Target: a minimum direct gap of 7.74 eV ± 0.01 eV for CaF2 (fluorite). Parameter varied: biaxial strain in the (001) plane. Method: PBE, VASP. Structural relaxation preceded these calculations and was done with PBEsol. The available settings are limited to -2.4, -1.2, 0, +1.2 and +2.4 %, and each run uses one of these.

Run 1, at 0 %, gives 7.68 eV.

The result lies below the target. A single run cannot indicate the direction of change, so a second is made at +1.2 %, returning 7.48 eV.

Wrong direction. A run on the opposite side, at −1.2 %, returns 7.73 eV.

This meets the target of 7.74 eV within the tolerance, and the search stops here.